## Determining the pressure that yields a target volume per atom in TaNbCo6 (P4/mmm)

This section seeks the pressure for which TaNbCo6 (P4/mmm) attains a volume per atom of 11.567 Å³, allowing a deviation of 0.030 Å³. The volume per atom is calculated with PBE using GPAW 26.7.0. Runs were possible at 0, 4, 8, 12 and 16 GPa only, and the discussion below is confined to these settings.

A first run is made at 0 GPa, yielding 12.030 Å³. At 4 GPa, the calculation gives 11.840 Å³. This setting was selected because the preceding value was too high and because pressure lowers the volume per atom. Drawing a straight line through the two most recent results, the target would be met at approximately 9.7 GPa. The calculation is therefore made at 8 GPa, the nearest available setting, and gives 11.665 Å³. Linear estimation from the two latest runs suggests a setting of about 10.2 GPa. The nearest available choice, 12 GPa, is calculated next and yields 11.504 Å³. A linear interpolation between the results for 8 GPa and 12 GPa suggests that the target of 11.567 Å³ would be reached at approximately 10.4 GPa. These two settings are neighbours, however, and neither yields a result within the tolerance, so the search ends without a match. The closer of them is 12 GPa, with 11.504 Å³.

For reference, the following table lists every run in the sequence in which it was performed.

```
pressure (GPa)  volume per atom (Å³)
0                             12.030
4                             11.840
8                             11.665
12                            11.504
```